# Selection of crystals that contain indium by volume per atom

For 11 crystals that contain indium, the volume per atom is calculated successively with PET-OMAD-S in UPET 0.3.1 until one is found with a value of 23.5 Å³, within 0.6 Å³.

For all candidates, the mean atomic mass is available beforehand and appears in the table that follows.

| candidate | mean atomic mass (u) |
|---|---|
| Cs2InAgBr3Cl3 (Cmcm) | 83.5 |
| Al2In (I4/mmm) | 56.3 |
| InTe (C2/m) | 121.2 |
| InB3P4 (P-4m2) | 33.9 |
| Ga2InAs2P (Imm2) | 72.5 |
| Cs2RbInF6 (Fm-3m) | 58.0 |
| InTe (I4/mcm) | 121.2 |
| AlGa2In2As3P2 (Cm) | 68.3 |
| In2B3As4N (R3m) | 57.6 |
| In4Cu3Au (P2/m) | 105.9 |
| AlGaIn2P4 (Amm2) | 56.3 |

Prior results for crystals that contain indium suggest that the volume per atom is mostly larger where the mean atomic mass is higher, and the search makes use of this relation. For InTe (C2/m), the first candidate, the volume per atom is found to be 29.9 Å³. This result is too high, so a crystal with a lower mean atomic mass is taken next: Ga2InAs2P, whose mean atomic mass is 72.5 u. It gives 23.5 Å³. This crystal is therefore the one sought, and the search concludes.